Using PBEsol in Quantum ESPRESSO, the pressure was adjusted from run to run to bring the minimum direct gap of ScAgF4 (P4/mmm) to 1.97 eV, within 0.02 eV. The available settings are limited to 0, 4, 8 and 16 GPa.

The search begins at 8 GPa, which yields 2.17 eV.

As the result exceeds the target and one run cannot indicate the way to go, a further calculation is done at 16 GPa, with a result of 1.98 eV. As this is close enough to the target of 1.97 eV, no further runs were needed.